Calculations with r2SCAN+D3(BJ) in VASP 6.6.1 were run for Hf2TiSe3S3 (Cm) to find the biaxial strain in the (001) plane giving an in-plane stress of 2.4 GPa, within 0.2 GPa. Runs could be carried out only at -1.5, -0.75, +0.75 and +1.5 %.

At -1.5 %, the first calculation gave -2.6 GPa. The result was too low, and it is known that more stretching needs more tensile stress. The search therefore moved to -0.75 %, which gave -1.3 GPa. Drawing a straight line through the last two results gave about +1.38 % for the target. The run at +1.5 %, the nearest possible setting, gave 2.3 GPa. This was within the tolerance, and the search ended there.